Using PBE in GPAW, we go through 13 crystals of space group R3 one at a time, looking for a formation energy of -2.762 eV/atom within 0.100 eV/atom. We start from known values. Earlier calculations give the following volumes per atom:

| candidate | volume per atom (Å³) |
|---|---|
| MgHf2ZnO6 | 11.816 |
| ScAl3Ga4S12 | 18.689 |
| Fe4Si3Sn | 12.585 |
| Co3NiSn4 | 15.892 |
| Sc2AlBiO6 | 12.195 |
| Si3Sn | 23.784 |
| MgCdPb2O6 | 13.488 |
| Si7C | 16.009 |
| SrMnFeBiO6 | 12.062 |
| Fe8Si6GeSn | 12.122 |
| Co6NiPtSi8 | 11.480 |
| V3CrO6 | 10.012 |
| Ru4SiPb3 | 17.964 |

Among crystals of space group R3, a larger volume per atom mostly goes with a higher formation energy, according to earlier results. That helps us pick the next candidate.

Starting with ScAl3Ga4S12, we get -0.872 eV/atom.

That is too high, so next we take a crystal with a smaller volume per atom: Sc2AlBiO6, whose volume per atom is 12.195 Å³. It gives -2.692 eV/atom.

That is within the tolerance, so the search is over.